Screening mercury-doped crystals by substitution energy

The question is which of 9 mercury-doped crystals has a substitution energy of 3.6 eV, within 0.1 eV. We calculate the substitution energy one candidate at a time with PET-MAD-S 1.6 in UPET 0.3.1.

Earlier calculations give the following distance to the site's neighbours for each candidate.

| candidate | crystal structure | defect | mean distance to neighbours (Å) |
|---|---|---|---|
| In6SbP5 | Pm | Hg-doped, cell of 24 atoms | 2.554 |
| AlGa3SbAs3 | Amm2 | Hg-doped, cell of 32 atoms | 2.623 |
| AlGa2InAs4 | Pm | Hg-doped, cell of 32 atoms | 2.597 |
| Sr2InPd2 | C2/c | Hg-doped, cell of 30 atoms | 2.853 |
| AlGaAsP | Pmm2 | Hg-doped, cell of 32 atoms | 2.542 |
| ZnBeSi2As4 | I-4 | Hg-doped, cell of 32 atoms | 2.568 |
| Ti4C3 | R-3m | Hg-doped, cell of 28 atoms | 2.408 |
| ScGaInSb3 | I4mm | Hg-doped, cell of 30 atoms | 2.953 |
| GaIn2SbAs2 | P3m1 | Hg-doped, cell of 24 atoms | 2.654 |

Earlier results for mercury-doped crystals show that a larger distance to the site's neighbours mostly goes with a lower substitution energy. We use that to guide the choice.

First up is Hg-doped Sr2InPd2, with a substitution energy of 0.2 eV. The result is below target, so a smaller distance to the site's neighbours is called for. Hg-doped Ti4C3 has 2.408 Å and comes out at 3.6 eV. This is the crystal we were looking for, so the search stops after two runs.